Using PBE0 in the unnamed plane-wave code, we search for the biaxial strain in the (110) plane at which the volume per atom of W2SO5 (P4mm) lies within 0.03 Å³ of 19.34 Å³. Only the settings 0, +0.5, +1 and +1.5 % are open to calculation, so the search proceeds over this list alone.

At 0 %, the starting point, the result is 19.11 Å³.

At this stage the value is too low. It is known that stretching a crystal usually gives it more volume, and so the setting +0.5 % should bring the value closer to the target. The run gives 19.34 Å³. That is close enough to 19.34 Å³ to meet the tolerance, and the search is therefore finished.